Which of 10 crystals of space group Pmmn has a formation energy of -1.9898 eV/atom, within 0.0900 eV/atom? We calculate the formation energy one candidate at a time with PBE in GPAW.

For each candidate we already know the mean atomic mass, as listed below.

| candidate | mean atomic mass (u) |
|---|---|
| CaMgF4 | 23 |
| CsNa2BO3 | 34 |
| Nb2O5 | 38 |
| TiNi2Ge | 59 |
| Ta2O5 | 63 |
| ScAlN2 | 25 |
| Ag2BrF | 79 |
| RuC2 | 42 |
| HfTiGe2 | 93 |
| TiSi2SnO8 | 29 |

We choose candidates using a trend from earlier results for crystals of space group Pmmn: where the mean atomic mass is higher, the formation energy is mostly higher.

We start with RuC2, which gives 0.4646 eV/atom. We need a lower result, so we take CaMgF4, with a lower mean atomic mass of 23 u. The calculation gives -3.5989 eV/atom. A straight line through the last two results puts the target at a mean atomic mass of about 31 u. Of the crystals left, TiSi2SnO8 comes nearest, with 29 u. It gives -2.3253 eV/atom. Fitting a straight line to the last two results gives about 31 u for the mean atomic mass. The closest candidate left is CsNa2BO3 (34 u), which yields -1.9287 eV/atom. This is the crystal we look for, and no further candidates are needed.